# Which of the crystals of 5 elements has the wanted band gap?

The task is to find, among 12 crystals of 5 elements, a crystal whose band gap is 3.57 eV, to within 0.20 eV. Each candidate is calculated in turn with optB88-vdW in SIESTA.

Each candidate's mean atomic mass is known in advance. The values are as follows.

| candidate | structure | mean atomic mass (u) |
|---|---|---|
| BaSrNbBiO6 | I-4 | 62.28 |
| NaLiTaNbO6 | C2 | 39.98 |
| TiTaNbVO8 | Pmm2 | 41.72 |
| Cu2HgSnSe3S | Cm | 89.42 |
| KLiTaNbO6 | C2 | 41.59 |
| CaGeSnPb5O2 | Amm2 | 129.94 |
| MgCdHg2Te3S | Pm | 119.09 |
| Na2HgSnSe3S | Cm | 79.28 |
| Si3Ge4SnPbC | Cm | 71.27 |
| BaScAlB2O7 | R3 | 28.57 |
| KPH2SO3 | Cm | 19.02 |
| Zr2HfMoC2N2 | Pm | 63.62 |

The choice is guided by earlier results for crystals of 5 elements. In these, a higher mean atomic mass mostly comes with a smaller band gap.

We begin with CaGeSnPb5O2. Its band gap comes out as 0.00 eV. That is too low, so the next candidate should have a lower mean atomic mass: Zr2HfMoC2N2, at 63.62 u. It gives 0.00 eV. As the value falls short of the target, a crystal with a lower mean atomic mass is chosen next. This is BaScAlB2O7, at 28.57 u, and the result is 4.43 eV. A straight line through the last two results puts the target at a mean atomic mass of about 35.37 u. Of the remaining candidates, NaLiTaNbO6 comes nearest, with 39.98 u, and gives 3.74 eV. This crystal therefore meets the target, and the search stops after four runs.